This memo records a search among 10 point defects in crystals that contain scandium for a substitution energy of 3.17 eV within 0.30 eV, calculating one candidate at a time with SevenNet-l3i5 in SevenNet.

For each candidate, change in volume per atom is already available from earlier calculations:

| candidate | crystal structure | defect | change in volume (%) |
|---|---|---|---|
| YSc4N5 | R-3m | O-doped, cell of 30 atoms | -0.1 |
| YScO3 | R32 | Cl-doped, cell of 30 atoms | 4.6 |
| Sc5InN6 | P-3m1 | Si-doped, cell of 36 atoms | 3.3 |
| ScZnInO4 | R3m | Al-doped, cell of 28 atoms | -0.7 |
| ScFe2 | cubic Laves | Mg-doped, cell of 24 atoms | -0.7 |
| NaScO2 | R-3m | Cd-doped, +4.5% biaxial strain in the (0001) plane, cell of 28 atoms | 0.9 |
| ScAgGe | P-62m | Al-doped, cell of 54 atoms | -0.1 |
| ScInSi2O7 | C2 | Sn-doped, cell of 44 atoms | 0.7 |
| ScAlIn2O6 | R3 | Pb-doped, cell of 40 atoms | 1.7 |
| Sc3Ta3Al2N2 | Amm2 | Zn-doped, cell of 30 atoms | -0.3 |

Guide for point defects in crystals that contain scandium: a larger change in volume per atom mostly means a higher substitution energy, according to earlier results.

Candidate 1: O-doped YSc4N5. Result: -3.20 eV.

Since the value falls short of the target, Si-doped Sc5InN6 is chosen next for its larger change in volume per atom of 3.3 %. Result: 4.92 eV.

The result is above the target, so the next candidate has a smaller change in volume per atom: Pb-doped ScAlIn2O6, at 1.7 %. It gives 7.22 eV.

Against the rule of thumb, Pb-doped ScAlIn2O6 moved the result away from the target. The change in volume per atom does not determine the outcome alone. The search goes on. To bring the value down, a crystal with a smaller change in volume per atom is taken: Sn-doped ScInSi2O7, at 0.7 %. Its result is 1.09 eV.

A straight line through the last two results places the target at a change in volume per atom of about 1.0 %. Of the remaining candidates, Cd-doped NaScO2 is nearest, at 0.9 %, and gives 3.03 eV.

This crystal meets the target of 3.17 eV within tolerance. The search ends after five runs.